Adjustment of biaxial strain in the (0001) plane to reach a specified strain normal to the plane for CrMoCN (P3m1)

The biaxial strain in the (0001) plane at which the strain normal to the plane of CrMoCN (P3m1) reaches -2.130 %, within 0.200 %, is determined from PBEsol calculations performed with the unnamed plane-wave code. The search was confined to the discrete settings -2, -1, +1 and +2 %.

The search is started at -2 %, where 1.995 % is obtained. -1 % was tried next, because the value so far was too high and a crystal that is stretched in a plane usually gets thinner across it. It gave 1.022 %.

From a straight line through the two most recent results, the target is expected at about +2.2 %. At +2 %, the nearest available setting, -2.164 % is obtained. With this value, the target of -2.130 % is reached within the tolerance after three runs, and the search was stopped.